Here it is shown how the pressure can be found at which the mean nearest-neighbour distance of RbI (rock salt) equals 3.605 Å to within 0.006 Å. Each run is a calculation with r2SCAN in GPAW 26.7.0. For this question, the settings at which runs can be carried out are 0, 0.5, 1 and 1.5 GPa, and no others.

A value of 3.697 Å is found in the first run, which is made at 0 GPa.

So far the result is too high. It is known that pressure usually brings the atoms closer together. Accordingly, 1 GPa is tried next, and 3.607 Å is obtained. The required accuracy has been reached, and the search is finished with two runs.